Our aim was to locate the pressure at which GaB5P3N3 (Amm2) has a density of 2.79 g/cm³, allowing a deviation of 0.01 g/cm³, and we did this through a series of PBE+D3(BJ) calculations in CP2K. The set of settings we were able to run comprises 0, 0.5, 1 and 1.5 GPa and nothing else.

We began at 1 GPa and obtained 2.83 g/cm³.

Since pressure raises the density, and the value found so far was too high, the search shifted to 0 GPa, where the result was 2.74 g/cm³.

The last two runs, joined by a straight line, point to about 0.56 GPa. At 0.5 GPa, the nearest setting we could use, the calculation gave 2.79 g/cm³.

That is close enough to the target of 2.79 g/cm³, and no further runs were needed.

To close this part of the report, the table below sets out each run in the order in which it was made.

| pressure (GPa) | density (g/cm³) |
|---|---|
| 1 | 2.83 |
| 0 | 2.74 |
| 0.5 | 2.79 |